Which of these 12 crystals of three elements has a density of 4.1 g/cm³, within 0.2 g/cm³? We calculate the density one candidate at a time with SevenNet-0 in SevenNet. Below is the mean atomic mass for every candidate, known before the search starts.

| candidate | mean atomic mass (u) |
|---|---|
| NaHO (Pbcm) | 13.3 |
| TiGeSe4 (Cmmm) | 72.7 |
| Li4TiNb3 (Im-3m) | 44.3 |
| Mg5ZnO6 (P-3m1) | 23.6 |
| YSc3O6 (R3) | 32.0 |
| Cd2As2O7 (C2/m) | 44.2 |
| HfTiO4 (Pmmm) | 48.4 |
| NaNbO3 (P4/mbm) | 32.8 |
| TaRh6Mo (P-6m2) | 111.8 |
| LiClO4 (Cmcm) | 17.7 |
| Sr4Bi2O (I4/mmm) | 112.1 |
| MgSiN2 (R3m) | 20.1 |

Among crystals of three elements, a higher mean atomic mass has mostly gone with a higher density in earlier results, so that is our guide here. We began with HfTiO4, whose density comes out at 6.8 g/cm³. To bring the value down to the target, we chose a crystal with a lower mean atomic mass, namely NaHO at 13.3 u. The result is 2.2 g/cm³. The result is below the target, so the next pick has a higher mean atomic mass. That is NaNbO3, with 32.8 u, and it gives 4.4 g/cm³. Drawing a straight line through the two latest results, the target should sit at a mean atomic mass of roughly 30.1 u. Among those left, YSc3O6 is nearest at 32.0 u. Its result is 4.1 g/cm³. This crystal meets the target of 4.1 g/cm³, which completes the search.